# On the strain along [001] under uniaxial stress required for a given density of SnO2 (rutile)

Calculations with PBEsol, performed in VASP, are used to determine the strain along [001] under uniaxial stress at which SnO2 (rutile) attains a density of 6.773 g/cm³, to within 0.006 g/cm³. The set of settings at which calculations were possible is limited to -3, -1.5, 0, +1.5 and +3 %.

Calculated at 0 %, the value is 6.830 g/cm³. The search has so far produced a value that is too high. As stretching a crystal usually lowers its density, the next run is made at +1.5 %, which returns 6.803 g/cm³. A straight line through the preceding two runs meets the target at approximately +3.2 %. Since +3 % is the nearest setting available, the calculation is made there, giving 6.776 g/cm³. The target is thus reached within the tolerance, and the search ends here.